## A search among crystals that contain nitrogen for a chosen density

The question was which of 14 crystals that contain nitrogen had a density of 8.16 g/cm³, within 0.10 g/cm³. The density was calculated for one candidate at a time with PET-OMat-S+D3(BJ) in UPET 0.3.1. The table below gives the mean atomic mass of every candidate, which was known beforehand.

\begin{tabular}{lrr}
\hline
candidate & structure & mean atomic mass (u) \\
\hline
LuCuIN & P3m1 & 95 \\
AlN & rock salt & 20 \\
InN & zinc blende & 64 \\
HfSiGeN4 & Cm & 48 \\
YInN2 & R-3m & 58 \\
Ti4BrN4Cl3 & Fmm2 & 36 \\
YAlIn2N4 & I-42m & 50 \\
AlGa2BN4 & Pm & 29 \\
GaAlN2 & P-4m2 & 31 \\
YAlGa2N4 & Pm & 39 \\
SiGeSnN4 & Cm & 39 \\
Y2ScInN4 & Cmme & 49 \\
GaAlN2 & R-3m & 31 \\
Sc2GaIn2N5 & R3m & 46 \\
\hline
\end{tabular}

The choice was guided by earlier results for crystals that contain nitrogen, in which a higher mean atomic mass mostly went with a higher density.

1. First, YInN2 was calculated, with a result of 7.10 g/cm³.
2. The value fell short of the target, and InN, whose mean atomic mass of 64 u was higher, was calculated next. It gave 6.78 g/cm³.
3. The calculation for InN did not follow the rule of thumb and led away from the target, so the mean atomic mass was not the only factor. Further candidates were then tried. To bring the value up, the search moved to a higher mean atomic mass: LuCuIN, with 95 u, gave 8.13 g/cm³.

The search therefore ended with this crystal, which came within the tolerance of the target.